Which of 11 crystals that contain caesium has an electronic permittivity of 3.402, within 0.100? We calculate the electronic permittivity for one candidate at a time, with PBEsol in VASP.

Earlier calculations give the band gap of each candidate. The table lists them.

\begin{tabular}{lr}
\hline
candidate & band gap (eV) \\
\hline
Cs2O (R-3m) & 0.931 \\
CsLiO (Cmcm) & 1.614 \\
ThCs2F6 (P-62m) & 6.396 \\
CsTaO3 (cubic perovskite) & 1.782 \\
CsKS3 (Cmc2\_1) & 1.394 \\
Cs2LiGaH4F2 (C2/m) & 2.313 \\
Cs2PdC2 (P-3m1) & 1.598 \\
CsNaCl2 (Cmcm) & 4.705 \\
Cs6Cu2SO (P-3m1) & 1.704 \\
Cs2PtCl3F3 (Fmm2) & 1.976 \\
CsKS (half-Heusler) & 2.023 \\
\hline
\end{tabular}

Among crystals that contain caesium, a larger band gap mostly goes with a lower electronic permittivity, as earlier results show. This guides our next pick.

1. We start with Cs2PdC2. The result is 5.462.
2. This is too high. So we pick a crystal with a larger band gap: CsNaCl2, with 4.705 eV. It gives 2.648.
3. The result lies below the target. The next candidate needs a smaller band gap. We take Cs2LiGaH4F2 (2.313 eV) and get 3.194.
4. The value falls short. We choose CsKS, whose band gap of 2.023 eV is smaller. The calculation yields 3.420.

This is within the tolerance of the target, and the search stops after four runs.